I want to find the share of P replaced by As at which GaPO4 (P3_121) has a mean nearest-neighbour distance of 1.5919 Å, within 0.0070 Å. For this I use PBEsol in VASP. For this question I work with the settings 0, 33.3, 66.7 and 100 % only, because those are the ones at which a run can be done.

To start, I take 100 % and get 1.7286 Å.

My first run used a setting at one end of the range, and the value came out too high. That leaves settings on one side only, so I try 66.7 % next, which gives 1.6810 Å.

From a straight line through the two latest points I estimate about 4 %. So I run at 0 %, the nearest setting available, and find 1.5885 Å.

This is near enough to 1.5919 Å, and the search is finished.